For FeNiPt (P3m1), we look for the biaxial strain in the (0001) plane that gives a mean nearest-neighbour distance of 2.476 Å within 0.001 Å, using LDA calculations in SIESTA. We restrict the calculations to the settings 0, +1, +2 and +3 %, since the setup admits no others.

At 0 %, the first calculation yields 2.481 Å. The value from the first run is too high. That run used an extreme setting, so the search moves to the one side left open and tries +1 %. The result is 2.477 Å. The result meets the target of 2.476 Å within the tolerance, so the search stops here.